### Search for the pressure that gives ZrTiGe2 (Pmmn) the wanted volume per atom

Here the question is at what pressure the volume per atom of ZrTiGe2 (Pmmn) comes to 16.9 Å³ within 0.1 Å³, and it is answered by PBEsol calculations run in SIESTA. At 0, 3, 6 and 9 GPa, and at no other setting, runs could be performed.

Starting at 0 GPa, the calculation yields 17.4 Å³. The value obtained so far is too high. Since pressure lowers the volume per atom, the next run uses 3 GPa, which gives 16.9 Å³. This lies within the tolerance, so the search ends here.